# A step-by-step search among crystals of space group P4/mmm that contain boron for a target formation energy

Our task is to find a crystal. It should have a formation energy of -0.628 eV/atom, within 0.030 eV/atom. The candidates are 8 crystals of space group P4/mmm that contain boron, and we calculate them one by one with r2SCAN in VASP.

The next table shows one known value per candidate. It is the volume per atom, taken from earlier calculations.

```
candidate  volume per atom (Å³)
Pt2B                       13.0
Cd3BN3                     13.6
Zn3BN3                     10.4
TaNbB2                     12.1
ZrTaB2                     13.2
HfTaB2                     12.9
GaInB2As4                  17.4
Mg3BN3                     10.6
```

For crystals of space group P4/mmm that contain boron, a larger volume per atom mostly goes with a higher formation energy. Earlier results show this. It helps us pick the next candidate.

The first candidate is Cd3BN3. Its formation energy comes out as 0.045 eV/atom.

The value lies above the target. The next candidate should have a smaller volume per atom. Mg3BN3 has 10.6 Å³, and it gives -1.038 eV/atom.

By a straight line through the last two points, the target lies near 11.7 Å³ in volume per atom. TaNbB2 (12.1 Å³) is nearest and gives -0.698 eV/atom.

A straight line through the last two results puts the target at a volume per atom of about 12.4 Å³. Of the remaining candidates, HfTaB2 comes nearest (12.9 Å³), and it gives -0.613 eV/atom.

So this crystal matches the target of -0.628 eV/atom. We can stop the search now.